### Locating the share of Se replaced by S that yields a desired band gap for Sb2Se3 (Pnma)

Using GPAW with PBE0@PBE, we search for the share of Se replaced by S that brings the band gap of Sb2Se3 (Pnma) to 1.986 eV within 0.030 eV. These calculations start from structures relaxed with PBE+D3(BJ). No setting other than 0, 16.7, 50, 75 and 100 % can be sampled.

The first run, at 75 %, gives 2.143 eV. Too high, but a single point leaves the direction open, so a second run follows at 50 %. It yields 1.983 eV.

This value falls inside the tolerance, which concludes the search. An interpolation between runs gives about 50.5 % for exactly 1.986 eV.